# Finding the pressure at which Na3SbS3 (R3c) reaches a target band gap

To find the pressure that brings the band gap of Na3SbS3 (R3c) to 2.408 eV (tolerance 0.010 eV), we ran a series of PBEsol calculations in Quantum ESPRESSO 7.5. Only the settings 0, 2, 4 and 6 GPa are accessible in the present set of runs.

The first run, at 6 GPa, gives 2.132 eV. 4 GPa was tried next, because the first run, made at the end of the range of settings, gave a value that was too low and left candidates on one side only. It gave 2.236 eV. At 0 GPa, the setting closest to the linear estimate of 0.7 GPa, the result is 2.404 eV. Since this result is within the tolerance, no further runs were needed. In total, the search took three runs.